# Young's modulus among crystals that contain carbon

We search 14 crystals that contain carbon for a Young's modulus of 103.74 GPa, within 10.00 GPa. The calculations use PET-MAD-S 1.6 in UPET 0.3.1. One candidate is done at a time. From earlier calculations, the volume per atom is known for every candidate. It is listed below.

| candidate | volume per atom (Å³) |
|---|---|
| Zr2Si3C5 (R3m) | 12.8 |
| Si8GeSnC10 (R3m) | 11.1 |
| Ge2Pb9C (P3m1) | 34.4 |
| WC (wurtzite) | 12.5 |
| Zn3Cd3C2S2 (Cmm2) | 17.5 |
| Cd2C (antifluorite) | 16.5 |
| Si8GeSn6C (Cm) | 23.8 |
| Ta5NbV2C8 (P2/m) | 10.6 |
| HfTa3C2 (C2/m) | 14.3 |
| Nb6CN2 (P312) | 13.7 |
| Si4GeC5 (R3m) | 10.7 |
| W2Ge3C5 (I-4m2) | 12.3 |
| Si2Ge9C5 (Pm) | 16.4 |
| ZrTi2MoC4 (P2/m) | 10.9 |

For crystals that contain carbon, a larger volume per atom mostly goes with a lower Young's modulus. We use this to pick the next candidate.

First candidate: Ta5NbV2C8, giving 395.91 GPa.

The last result is too high. So a crystal with a larger volume per atom is next: Si8GeSn6C, with 23.8 Å³. It gives 87.37 GPa.

Since the result is too low, the next candidate has a smaller volume per atom. This is Cd2C, with 16.5 Å³. Its result: 102.97 GPa.

This is the crystal that was sought.